Question: which of these 10 crystals of space group Cm reaches a minimum direct gap of 2.23 eV, within 0.06 eV? I answer it by calculating candidates one by one with HSE06@PBE in GPAW. Before these calculations, I relaxed the crystal structures with r2SCAN+D3(BJ). I use the known mean atomic mass of the candidates, given in the following table.

```
candidate,mean atomic mass (u)
GeSnBi4Te8,146
GaInSe2,86
In4Se3S,91
BiSb5Te7Se2,125
Ga6Te2Se3S,79
Ga4Se3S,68
WSeS,98
Al4Se3S,47
Mo4Se7S,81
W2MoSe2S4,83
```

Earlier results for crystals of space group Cm show that those with a higher mean atomic mass mostly have a smaller minimum direct gap. I use this to choose the next candidate.

I begin with WSeS and get a minimum direct gap of 1.96 eV.

Too low. I move to a lower mean atomic mass and choose GaInSe2 (86 u), which gives 1.98 eV.

The value is too low, so the next candidate is Ga6Te2Se3S, with a lower mean atomic mass of 79 u. It yields 1.48 eV.

This is against the rule of thumb: Ga6Te2Se3S lies further from the target. Other factors besides the mean atomic mass matter, so I keep searching. Since that falls short, I pick Al4Se3S, with the lower mean atomic mass of 47 u. Its result is 2.23 eV.

This is the crystal I was looking for, found after four runs.